### A wanted density for Sr2ZnWO6 (Fm-3m) by adjusting the pressure

Sought: the pressure that brings the density of Sr2ZnWO6 (Fm-3m) to 6.73 g/cm³, within 0.02 g/cm³. Each run uses PET-OMat-S in UPET. Runs are restricted to 0, 2, 4 and 8 GPa, and the search is confined to these settings.

Starting at 0 GPa, the result is 6.58 g/cm³. It is known that pressure raises the density. Because the current value is too low, the next run used 2 GPa and obtained 6.68 g/cm³. Still short of the target in the right direction, the search continues at 4 GPa. It gives 6.77 g/cm³. No available setting meets the tolerance. The target of 6.73 g/cm³ falls between the results of the adjacent settings 2 GPa and 4 GPa, with 4 GPa the closer at 6.77 g/cm³. By linear interpolation the target would be reached at about 3.1 GPa.